Searching among crystals of space group Fd-3m for a chosen band gap

One at a time, 9 crystals of space group Fd-3m are examined with HSEsol in VASP to find a crystal whose band gap comes to 4.80 eV, within 0.20 eV. Before these calculations, the structures were relaxed with a different method, r2SCAN. The table below gives the known mean atomic mass of every candidate.

```
candidate  mean atomic mass (u)
La2Ti2O7                  44.14
HfS2                      80.87
TiO2                      26.62
SiS2                      30.74
SiO2                      20.03
SnO2                      50.24
Sc2Si2O7                  23.46
GeO2                      34.88
La2AsN                    91.69
```

Earlier results for crystals of space group Fd-3m show that those with a higher mean atomic mass mostly have a smaller band gap, and this guides the choice among the candidates. The first candidate is La2AsN, whose band gap comes out as 0.00 eV. The result falls short of the target, and the search turns to a lower mean atomic mass. The choice is La2Ti2O7, at 44.14 u, which yields 4.37 eV. The target should lie near a mean atomic mass of 39.46 u, by a straight line through the last two results. GeO2 has 34.88 u, the nearest value left. The calculation gives 4.93 eV. GeO2 meets the target with 4.93 eV, after three runs.